For InBi (P4/nmm), the question is which biaxial strain in the (100) plane brings the density to 8.62 g/cm³ within 0.02 g/cm³. Calculations with PBEsol in SIESTA 5.4.2 were used to find out. Because the available runs cover just 0, +1.5, +3 and +4.5 %, the question can only be answered to the resolution of these settings.

At 0 %, the first calculation gives 8.98 g/cm³. It is known that stretching a crystal usually lowers its density. As the result up to this point was too high, this pointed towards +3 %, which gave 8.74 g/cm³. A linear estimate based on the last two runs gives about +4.5 %. The nearest available setting is +4.5 %, and there the result is 8.62 g/cm³. As this falls within the tolerance, no further runs were needed.